The 11 candidates are crystals that contain tantalum, and the aim is a density of states near the Fermi level of 0.662 states/eV per atom within 0.020 states/eV per atom. Calculations use PBEsol in VASP 6.6.1, one candidate per run. Known mean nearest-neighbour distance of the candidates, from previous calculations:

```
candidate  structure  mean nearest-neighbour distance (Å)
Ta3Nb2C5        Immm                                2.219
TaSi           I-4m2                                2.518
TaWMo           Fmm2                                2.716
ScZrTaV         Pmm2                                2.837
Ta4Al3Ru       Im-3m                                2.752
Ta2S5           Cmmm                                2.371
Ta2W2CN3        Imm2                                2.186
TiTaSi2       P4/mmm                                2.533
Ta2W            Fmmm                                2.753
TaCrN2          P3m1                                1.910
TaWGe         P4/nmm                                2.627
```

Previous results for crystals that contain tantalum indicate that a larger mean nearest-neighbour distance mostly comes with a higher density of states near the Fermi level. Candidates were chosen with this in mind.

The search starts with ScZrTaV, for which a density of states near the Fermi level of 1.053 states/eV per atom is obtained.

Since the last value exceeds the target, a candidate with a smaller mean nearest-neighbour distance is chosen. Ta2S5 (2.371 Å) gives 0.530 states/eV per atom.

A straight line through the last two results puts the target at a mean nearest-neighbour distance of about 2.489 Å. Of those left, TaSi comes nearest (2.518 Å) and gives 0.511 states/eV per atom.

Contrary to the rule of thumb, the value for TaSi lies further from the target. Evidently more than the mean nearest-neighbour distance matters. The search proceeds. Since the last value falls short of the target, a candidate with a larger mean nearest-neighbour distance is chosen. Ta4Al3Ru (2.752 Å) gives 0.925 states/eV per atom.

The last two results, joined by a straight line, point to a mean nearest-neighbour distance of about 2.603 Å. Nearest among those left is TaWGe (2.627 Å), which gives 0.671 states/eV per atom.

With this, a crystal matching the target of 0.662 states/eV per atom is identified. The search ends here.